This experiment determines, with PBE in PySCF, the pressure at which Cs2InAuCl6 (Pmn2_1) has a band gap within 0.01 eV of 0.93 eV. The available settings are limited to 0, 2, 4 and 8 GPa, and each run uses one of these.

Run 1, at 2 GPa, gives 0.97 eV. The value exceeds the target, and one run does not show which way to go, so 0 GPa is tried next. It gives 0.93 eV. With 0.93 eV, the run at 0 GPa satisfies the target, so the search stops here after two runs.